How to screen crystals of four elements for a target band gap

Using HSE06@PBE in GPAW 26.7.0, we will calculate the band gap of 12 crystals of four elements one by one until we find one at 2.92 eV, allowing a deviation of 0.10 eV. The structures used here were relaxed beforehand with a different method, PBE. The following table shows the mean atomic mass of each candidate, known in advance.

| candidate | mean atomic mass (u) |
|---|---|
| NaSnBr2Cl (P4/mmm) | 67 |
| AlGaIn2N4 (Ama2) | 48 |
| Si3GeN4O2 (P1) | 24 |
| SiGeSn2O8 (P2/m) | 39 |
| MgCd3Se2S2 (P-42m) | 73 |
| GaIn2BP4 (Pm) | 54 |
| BaPbPI (Pmm2) | 126 |
| ZrSi4GeN8 (Pm) | 28 |
| Ge3TeSeS (P3m1) | 76 |
| Cs2CdHgF6 (Fm-3m) | 69 |
| Mg3Zn2CdTe6 (P3m1) | 90 |
| Al3GaIn4N8 (Pm) | 45 |

Here a trend helps: among crystals of four elements, a higher mean atomic mass mostly goes with a smaller band gap, according to earlier results. This guides which candidate to try next.

Starting with AlGaIn2N4, the calculation yields 1.73 eV.

Because the result is too low, we choose Si3GeN4O2, whose mean atomic mass of 24 u is lower. Its result is 5.63 eV.

A straight line through the last two results puts the target at a mean atomic mass of about 41 u. Among the crystals left, SiGeSn2O8 comes nearest (39 u), and it gives 2.94 eV.

Here we have found the crystal we wanted, after three runs.